**Adjusting biaxial strain in the (110) plane to reach a target mean nearest-neighbour distance for Ta4Co2WMo (P4/mmm)**

This search looks for the biaxial strain in the (110) plane at which the mean nearest-neighbour distance of Ta4Co2WMo (P4/mmm) equals 2.7451 Å within 0.0006 Å. Each run is a CHGNet 0.3.0 calculation in the chgnet package. In this workflow I am limited to the settings 0, +0.75, +1.5 and +2.25 %.

The run at 0 % comes first and gives 2.7426 Å.

So far the result has been too low. Stretching a crystal usually moves its atoms apart, which is why I chose +0.75 % for the next run. The result was 2.7453 Å. The search is complete after two runs, as the result falls within the tolerance.